The question is which of 9 crystals that contain caesium has a transverse speed of sound of 1.541 km/s, within 0.010 km/s. Candidates were calculated one after another with MACE-MPA-0+D3(BJ) using MACE.

For each candidate, the volume per atom is known from previous calculations and is shown in the table below.

<table>
<tr><th>candidate</th><th>volume per atom (Å³)</th></tr>
<tr><td>CsRbMnF6 (F-43m)</td><td>19.00</td></tr>
<tr><td>CsAgO (Cmcm)</td><td>29.49</td></tr>
<tr><td>Cs2Pb2Br5Cl (I4/mmm)</td><td>41.03</td></tr>
<tr><td>Cs2BiSbO4 (C2)</td><td>23.65</td></tr>
<tr><td>Cs2PtI6 (Fm-3m)</td><td>41.67</td></tr>
<tr><td>CsF (rock salt)</td><td>27.37</td></tr>
<tr><td>CsRbO2 (Pmmm)</td><td>24.78</td></tr>
<tr><td>CsRbSnBr6 (F-43m)</td><td>34.73</td></tr>
<tr><td>CsRb3As4O8 (Pm)</td><td>20.38</td></tr>
</table>

In the search, use was made of the tendency, seen in earlier results for crystals that contain caesium, of a larger volume per atom to go mostly with a lower transverse speed of sound. First, CsRbMnF6 was calculated, yielding a transverse speed of sound of 1.918 km/s. Too high a result led to the choice of a crystal with a larger volume per atom, namely CsRbSnBr6 (34.73 Å³), which yielded 1.250 km/s. A straight line through the last two results indicates a volume per atom near 27.88 Å³. Among those left, CsF (27.37 Å³) is nearest and gave 1.535 km/s. This crystal is thus the one that was looked for, and no further candidates were calculated.